Using the unnamed code with PBEsol, we vary the pressure for ZrRu (CsCl type) until its volume per atom comes to 16.56 Å³, within 0.03 Å³. We can run the calculation at 0, 2, 4, 6 and 8 GPa, but not at any other setting.

The search begins at 0 GPa, which gives 16.88 Å³. Setting 4 GPa is tried next and gives 16.55 Å³. The choice follows from the last result being too high, since pressure lowers the volume per atom. The result is close enough to 16.56 Å³, and no further runs are needed.